The density across crystals that contain lithium and the search for a target value

Using LDA in VASP 6.6.1, we calculate the density of 11 crystals that contain lithium one by one until a value of 5.8 g/cm³, within 0.2 g/cm³, is found.

As a guide, the known values of the mean atomic mass are listed below for each candidate.

```
candidate     structure  mean atomic mass (u)
Li5Os3            Im-3m                 75.67
LiH         zinc blende                  3.97
Li3Au        Cu3Au type                 54.45
LiH           NiAs type                  3.97
Li2Se      antifluorite                 30.95
Li2O       antifluorite                  9.96
Li2Hg      antifluorite                 71.49
LiMg              P-3m1                 15.62
Li2S       antifluorite                 15.31
LiMg5             P-6m2                 21.41
Li3TeH            Pm-3m                 29.89
```

Earlier results for crystals that contain lithium show a tendency for the density to be higher when the mean atomic mass is higher. This is used to guide the selection.

We start with LiMg5, which gives 1.7 g/cm³. The value falls short of the target, so we turn to a higher mean atomic mass and calculate Li2Hg (71.49 u), which yields 5.9 g/cm³. This crystal matches the target of 5.8 g/cm³ within the tolerance and is the one that was looked for.